### Setting the band gap of Ta2O5 (Cmmm) by adjusting the strain along [010] under uniaxial stress

I search for the strain along [010] under uniaxial stress at which the band gap of Ta2O5 (Cmmm) comes to 2.16 eV, accepting a deviation of 0.01 eV. Each run is a PBE calculation in the unnamed code. Runs are only possible at -2, -1, 0, +1 and +2 %.

A first run at 0 % yields 2.22 eV. Too high. I need a second run to see which way to move, and at -1 % I obtain 2.19 eV. The straight line through the last two runs crosses the target at about -2.0 %. I therefore calculate at -2 %, the nearest setting, which yields 2.15 eV. This is within the tolerance, so the search ends here after three runs.